Among 11 crystals that contain oxygen, we look for one with a band gap of 0.92 eV within 0.20 eV, calculating the band gap with RPBE in ABINIT 10.8.3 for one candidate at a time. The calculations start from crystal structures relaxed with PBE. We start from the known mean atomic mass of the candidates, listed below.

| candidate | mean atomic mass (u) |
|---|---|
| YGa2BiO6 (R3) | 53 |
| LaAlO3 (R-3c) | 43 |
| GeSnO4 (Cmmm) | 43 |
| SiO2 (P6_222) | 20 |
| SiO2 (C2/c) | 20 |
| SnPbO3 (Amm2) | 75 |
| YAlO3 (P6_3/mmc) | 33 |
| Ba2HfTiO6 (Fm-3m) | 60 |
| SiGeO4 (Cmmm) | 27 |
| GeSnO3 (Amm2) | 48 |
| BaSrZr2O6 (Fm-3m) | 50 |

Earlier results for crystals that contain oxygen show that those with a higher mean atomic mass mostly have a smaller band gap. This guides the choice of candidates. The first candidate is SiGeO4, and its band gap comes out as 2.75 eV. To bring the result down, we take a crystal with a higher mean atomic mass, namely LaAlO3 at 43 u. Its result is 4.08 eV. The result for LaAlO3 moves away from the target, against the rule of thumb, so the mean atomic mass does not decide the matter on its own. We continue with Ba2HfTiO6, whose mean atomic mass is higher at 60 u, because the last result is too high. This yields 2.44 eV. Since the result is too high, the next candidate has a higher mean atomic mass. We choose SnPbO3 (75 u) and obtain 0.94 eV. The value lies within the tolerance, so this is the crystal in question and no further candidates need checking.